## HfTiSi2 (Pmc2_1): search over strain along [010] under uniaxial stress for a target volume per atom

Goal: a volume per atom of 15.53 Å³ for HfTiSi2 (Pmc2_1), within 0.01 Å³, by tuning the strain along [010] under uniaxial stress. Calculations: PBEsol in VASP. For this, I am restricted to runs at -3, -2, -1 and 0 %.

Starting at 0 %, I get 15.69 Å³.

So far the result is too high. I know that stretching a crystal usually gives it more volume, so the next setting to try was −2 %. It gave 15.53 Å³. Good enough: the result is within tolerance, and I made two runs in total.